Which of 10 crystals of space group P-4m2 that contain carbon has a Debye temperature of 163.92 K, within 10.00 K? We calculate the Debye temperature with MACE-MPA-0 in MACE 0.3.16, one candidate at a time.

The following table gives the known mean atomic mass for each candidate.

| candidate | mean atomic mass (u) |
|---|---|
| WGeC2 | 70.12 |
| SiSnC2 | 42.70 |
| TaSnC2 | 80.92 |
| NbSi3C4 | 28.15 |
| NbSiC2 | 36.25 |
| GePb2C | 124.76 |
| Mg2Co3Pd3C2 | 56.87 |
| GeSn2C | 80.52 |
| GeC3 | 27.17 |
| Mg2Co3Cu3C2 | 44.01 |

For crystals of space group P-4m2 that contain carbon, a higher mean atomic mass mostly goes with a lower Debye temperature, according to earlier results. This helps us decide which candidate to try.

Starting with SiSnC2, we get a Debye temperature of 556.39 K. Since we are above the target, we move to a higher mean atomic mass and try GeSn2C, with a mean atomic mass of 80.52 u. This gives 250.63 K. Drawing a straight line through the last two points, we expect the target at a mean atomic mass of about 91.25 u. We pick TaSnC2, whose mean atomic mass of 80.92 u is nearest, and get 272.60 K. With TaSnC2, the result moved the wrong way. The rule of thumb does not always hold, so other things besides the mean atomic mass matter. The search continues. We need a lower result, which points to a higher mean atomic mass. GePb2C, with 124.76 u, gives 165.34 K. We are within the tolerance now, so the search stops here with this crystal after four runs.